Which of these 10 crystals that contain antimony has a maximum zone-centre phonon frequency without LO shift of 209.68 cm⁻¹, within 9.00 cm⁻¹? We'll check them one by one, using r2SCAN in the unnamed code.

Each candidate has a known volume per atom from earlier calculations. They are listed below.

\begin{tabular}{lrr}
\hline
candidate & structure & volume per atom (Å³) \\
\hline
Na3SbSe4 & I-43m & 26.3 \\
AlGaIn2Sb3As & Cm & 30.3 \\
ThSb & CsCl type & 28.9 \\
Ga2InSb3 & C222 & 30.9 \\
Al3Sb2As & Imm2 & 27.1 \\
Al3Ga3SbAs5 & P3m1 & 23.8 \\
In4BiSb3 & I4mm & 30.5 \\
CaSb2O6 & P-31m & 13.4 \\
Al5GaSb6 & P3m1 & 29.4 \\
Ga4SbAsP2 & I-42m & 22.8 \\
\hline
\end{tabular}

We look at earlier results for crystals that contain antimony. Those with a larger volume per atom mostly show a lower maximum zone-centre phonon frequency without LO shift. So we choose with that in mind.

The first run is CaSb2O6, and it gives 664.98 cm⁻¹. The value is too high, so we move to a larger volume per atom. We take Al5GaSb6 (29.4 Å³) and get 331.62 cm⁻¹. Above target. Next is Ga2InSb3, whose volume per atom is larger, at 30.9 Å³. We get 212.63 cm⁻¹. Good. This is the crystal we wanted.